## Crystals that contain hafnium: screening by volume per atom

Calculations with PBE in the unnamed plane-wave code are made, one candidate after another, to find which of 12 crystals that contain hafnium reaches a volume per atom of 12.4 Å³ within 0.7 Å³. The candidates, together with their known mean atomic mass, are as follows:

```
candidate          mean atomic mass (u)
HfF2 (I4/mmm)                     72.16
HfTeSe5 (R32)                    100.14
CeHf3O8 (P4/mmm)                  66.97
HfO2 (P4/mmm)                     70.16
Hf4Cl3 (I4/mmm)                  117.19
Ce3HfO8 (P4/mmm)                  60.57
Hf4Al3Cl (P-6m2)                 103.79
Hf2Ti2Ge3 (P-6m2)                 95.80
Hf3AlN4 (I4/mmm)                  77.31
Zr2HfS6 (R-3)                     61.48
Hf3TiO3 (P4/mmm)                  90.19
HfTi2Ge3 (I4/mmm)                 82.02
```

Among crystals that contain hafnium, a higher mean atomic mass has generally gone together with a larger volume per atom in earlier results, and the search makes use of this.

The first calculation concerns Hf4Cl3, and the result is 23.9 Å³. As the result exceeds the target, the next candidate should have a lower mean atomic mass. Hf3TiO3, with 90.19 u, gives 19.3 Å³. A lower mean atomic mass is called for, as the last value was too high. For HfF2, with a mean atomic mass of 72.16 u, the calculation gives 12.8 Å³. Its value lies within the tolerance, and this crystal is accordingly the one that was sought. The search required three runs.